**Search among crystals of three elements for a given estimated Vickers hardness**

Which of the 14 crystals of three elements reaches an estimated Vickers hardness of 28.5 GPa, within 0.5 GPa? To answer this, PBE calculations in CP2K are run for one candidate at a time.

Earlier calculations give the bulk modulus of each candidate, as listed below.

```
candidate  structure  bulk modulus (GPa)
B2PN            P3m1              212.96
Al2AsP          P3m1               73.75
InBP2            R3m               79.18
Al4Sb3As         R3m               52.39
Al3Sb2As        Imm2               54.19
B2SbP          P-4m2              122.27
In3SbP2        I-4m2               49.53
Si4GeC          P3m1               97.15
Al4AsP3         Amm2               78.06
In2AsP          P3m1               53.19
Si2Ge3Sn        P3m1               60.44
SiSn3C4        P-43m              136.13
Ga2AsP          P3m1               68.14
Al3SbAs2        Imm2               59.75
```

The choice draws on earlier results for crystals of three elements: those with a higher bulk modulus mostly show a higher estimated Vickers hardness.

First in line is In2AsP, whose estimated Vickers hardness is 4.1 GPa. The value lies below the target, so the search turns to a higher bulk modulus and takes B2PN, at 212.96 GPa. This gives 28.3 GPa. With this result, the crystal sought has been found.